Target: a Debye temperature of 465.37 K, within 10.00 K, for one of 14 crystals that contain germanium. Calculations are done one at a time with MACE-MPA-0 in MACE 0.3.16.

The table below gives the volume per atom of the candidates as found in earlier calculations.

| candidate | structure | volume per atom (Å³) |
|---|---|---|
| Ge2SnPbSe4 | P4/mmm | 26.01 |
| Cd2GeSnAsP3 | Pm | 25.91 |
| Si5GePb2 | Cm | 25.28 |
| Pt5IrSiGe2 | Pm | 15.38 |
| Ge3N2O3 | Cmc2_1 | 11.30 |
| ZrNbSiGe | Pmmm | 17.45 |
| MgGeAs2 | I-42d | 25.64 |
| SiGe | zinc blende | 21.70 |
| NbGe2Sn | P-4m2 | 27.70 |
| ZnIn2GeO6 | P-6m2 | 12.50 |
| WSiGe | I4mm | 14.41 |
| ZnGe3O4 | Cmmm | 12.86 |
| GeSnS2 | P4/mmm | 22.72 |
| SiGeSO3 | P1 | 17.55 |

For crystals that contain germanium, earlier results link a larger volume per atom with a lower Debye temperature in most cases. Candidates are picked with this in mind. First candidate: GeSnS2, with a Debye temperature of 278.51 K. To bring the value up, ZnGe3O4 is chosen (volume per atom 12.86 Å³, smaller). Result: 317.58 K. The result lies below the target. The next candidate therefore has a smaller volume per atom: Ge3N2O3, at 11.30 Å³, which gives 525.71 K. Drawing a straight line through the two latest points gives a volume per atom of roughly 11.75 Å³. ZnIn2GeO6, with 12.50 Å³, is nearest and yields 367.17 K. Stopping here. Between 11.30 Å³ and 12.50 Å³ is where the volume per atom of the wanted crystal should be, judging by the results and the search rule, yet every remaining candidate falls outside that range. Ge3N2O3 came closest, with 525.71 K. The target was 465.37 K.